Calculations with PBEsol in VASP are used to locate the biaxial strain in the (111) plane at which Fe5Co3 (Im-3m) has a maximum atomic spin moment of 2.673 μB, within 0.004 μB. Calculations are available only at -3, -1.5, 0, +1.5 and +3 %.

The first run, at 0 %, gives 2.653 μB. A value below the target after one run leaves the direction open, so the next run is placed at -3 %. The result is 2.614 μB. From a linear estimate through the last two points, the target lies at about +1.5 %. The next run therefore uses +1.5 % and gives 2.675 μB. This satisfies the tolerance around the target 2.673 μB, and the search concludes after three runs.